# Finding the share of As replaced by Sb at which GaAs (zinc blende) reaches a target density

We now ask at which share of As replaced by Sb the density of GaAs (zinc blende) reaches 5.514 g/cm³, to within 0.010 g/cm³, and we answer this with calculations using PBEsol in VASP. Here the choice is limited: a run can be performed at 0, 25, 50, 75 and 100 %, and at no other setting.

At 0 %, the first calculation gives a value of 5.296 g/cm³.
The first run was made at one end of the range of settings, and its value came out too low. Only settings on one side of it are left to try, so we turn next to 50 %, which gives 5.458 g/cm³.
By a linear estimate from the last two runs, the target should lie at about 67 %. The run at 75 %, the nearest setting available, gives 5.517 g/cm³.
This meets the target of 5.514 g/cm³ within the tolerance, which brings the search to an end.